Goal: find, among 17 crystals of space group P4/m, a crystal with a volume per atom of 37.40 Å³, within 1.00 Å³. We run PBE in GPAW on one candidate at a time.

Here's the mean atomic mass of each candidate, which we already know:

| candidate | mean atomic mass (u) |
|---|---|
| Na2CuSbI6 | 99 |
| Ta2Ga3 | 114 |
| KNa2SbCl6 | 42 |
| KNa2SbBr6 | 69 |
| MgTa11Si8 | 112 |
| Na2TaNbO6 | 42 |
| MgZr11Si8 | 63 |
| FeCoMo4B4 | 54 |
| Sr2TiSnO6 | 44 |
| Na2LiSbI6 | 94 |
| MgTi11Si8 | 39 |
| Y4Pd4SiBi | 102 |
| LaYB4C4 | 32 |
| Sr2HfSnO6 | 57 |
| Cs2CdSnI6 | 126 |
| KNa2SbI6 | 97 |
| Al5Co4Ni | 43 |

Looking at earlier results for crystals of space group P4/m, we see that a higher mean atomic mass usually comes with a larger volume per atom. That tells us where to look.

1. The first candidate is KNa2SbI6, which gives 47.34 Å³.
2. The value being too high, the search turns to KNa2SbBr6, which has a lower mean atomic mass (69 u). Its calculated value is 37.91 Å³.

That matches the target of 37.40 Å³ within the tolerance, so this crystal is the one we wanted.